# Finding a wanted elastic constant C11 among crystals of space group I-42d

Here the question is which of 12 crystals of space group I-42d has an elastic constant C11 of 62 GPa, within 2 GPa. To answer it, I calculate the elastic constant C11 with LDA in SIESTA, one crystal at a time. From earlier calculations I already know the mean nearest-neighbour distance of each candidate:

| candidate | mean nearest-neighbour distance (Å) |
|---|---|
| MgSiAs2 | 2.4131 |
| NaAlSe2 | 2.4956 |
| CO2 | 1.3899 |
| AgGaS2 | 2.3338 |
| GaAgTe2 | 2.6466 |
| ZnSnAs2 | 2.4745 |
| NaGaSe2 | 2.5096 |
| AgInTe2 | 2.7322 |
| MgCdTe2 | 2.7588 |
| MgCdS2 | 2.4426 |
| ZnGeAs2 | 2.4357 |
| AlAgTe2 | 2.6399 |

I choose the next candidate using a trend from earlier results: in crystals of space group I-42d, a larger mean nearest-neighbour distance mostly comes with a lower elastic constant C11.

First I calculate MgCdS2, which gives 81 GPa. Too high, so the next candidate should have a larger mean nearest-neighbour distance. I pick NaAlSe2, with 2.4956 Å, which gives 77 GPa. Since the value is too high, I choose a crystal with a larger mean nearest-neighbour distance, namely AlAgTe2 at 2.6399 Å. Its result is 75 GPa. The result lies above the target. Next I take MgCdTe2, with a larger mean nearest-neighbour distance of 2.7588 Å, and obtain 53 GPa. A linear estimate based on the last two results points to a mean nearest-neighbour distance of about 2.7102 Å. With 2.7322 Å, AgInTe2 is the closest candidate left. It gives 65 GPa. Here the search comes to an end with no crystal found. Everything I have computed, read together with the rule I followed, points to a mean nearest-neighbour distance between 2.7322 Å and 2.7588 Å. None of the candidates I have left untried lies there. The closest value came from AgInTe2, with 65 GPa.